# Screening crystals that contain tin for a target linear thermal expansion coefficient at 300 K

The search covers 15 crystals that contain tin, looking for one with a linear thermal expansion coefficient at 300 K of 3.63 ×10⁻⁶/K, within 0.80 ×10⁻⁶/K. Each candidate is calculated separately with PBEsol in VASP. Earlier calculations give the Debye temperature of each candidate, as listed below.

| candidate | structure | elastic Debye temperature (K) |
|---|---|---|
| Sn3PbTe4 | Pm-3m | 215 |
| ZnSnSb2 | I-42d | 215 |
| Sn3PbO8 | Immm | 446 |
| Si3Sn5 | P-43m | 272 |
| SnO2 | Pa-3 | 558 |
| SnPb2S3 | P-3m1 | 248 |
| Mg8SiSn3 | Pm-3m | 340 |
| TiSnS4 | I-4 | 198 |
| Cr3Sn | Pm-3n | 473 |
| ZrSnS4 | I-4 | 144 |
| NaSnAs | P6_3mc | 219 |
| SnP3 | R-3m | 310 |
| Si3Sn | R3m | 407 |
| Rb2HgSnTe4 | I-42m | 119 |
| Zr3Sn | Pm-3n | 285 |

The search is guided by earlier results for crystals that contain tin, in which a higher Debye temperature usually came with a smaller linear thermal expansion coefficient at 300 K.

For TiSnS4, the first candidate, the result is 19.68 ×10⁻⁶/K.

The result is too high. Aiming lower, we pick a candidate with a higher Debye temperature, namely Sn3PbO8 with 446 K, and obtain 3.97 ×10⁻⁶/K.

This is the crystal the search was looking for, found after two runs.